# Search over pressure for the density of Sn (I4_1/amd)

The pressure giving Sn (I4_1/amd) a density of 7.592 g/cm³ (within 0.040 g/cm³) is sought. Each run uses PBEsol in VASP. Runs are available only at 0, 2, 4, 6 and 8 GPa.

At 6 GPa: 7.999 g/cm³.

The result is too high, and pressure raises the density. That points to 2 GPa, which was run next and gives 7.582 g/cm³.

That meets the tolerance. No further runs needed.